For 8 crystals of space group P4/mmm, the formation energy is calculated with PBE in VASP 6.6.1, candidate by candidate, until one reaches −0.259 eV/atom within 0.030 eV/atom.

The known mean atomic mass of the candidates is as follows.

```
candidate  mean atomic mass (u)
Hf3Mn                    147.60
Mn2ZnAg                   70.78
AlGaCo2                   53.64
Ti6AlInC2                 45.30
CuPt                     129.31
Cu2Hg2N                  108.46
WSeO2                     73.70
Mg6HgSn                   58.14
```

The choice of candidate follows a trend from earlier results for crystals of space group P4/mmm: where the mean atomic mass is higher, the formation energy is mostly higher as well. The search starts with Cu2Hg2N, which gives 0.431 eV/atom. Since the value is above the target, a crystal with a lower mean atomic mass is chosen next. This is Mg6HgSn, at 58.14 u, and it gives −0.136 eV/atom. A straight line through the last two results puts the target at a mean atomic mass of about 47.22 u. Of the remaining candidates, Ti6AlInC2 comes nearest, at 45.30 u, and gives −0.605 eV/atom. Linear estimate from the last two results: a mean atomic mass of about 54.77 u. Nearest candidate left: AlGaCo2, with 53.64 u, giving −0.439 eV/atom. The search ends without a match. Based on the results so far and the rule that guided the search, the wanted crystal should have a mean atomic mass between 53.64 u and 58.14 u, but none of the untried candidates falls in this range. The closest result came from Mg6HgSn, with −0.136 eV/atom.